The pressure is sought at which Sn3N4 (Fd-3m) has a band gap of 0.732 eV within 0.030 eV. Each run is a PBEsol calculation in FLEUR MaX-R8.1. The crystal structures were relaxed beforehand with r2SCAN. The choice of setting is restricted to 0, 3, 6, 9 and 12 GPa.

The first run, at 9 GPa, gives 0.871 eV.

Since the result is too high and the direction is not yet known, a second run at 12 GPa follows, giving 0.992 eV.

A linear estimate from the last two runs puts the target near 5.6 GPa. The closest setting available is 6 GPa, which gives 0.743 eV.

The result is within the tolerance, so the search stops here, after three runs.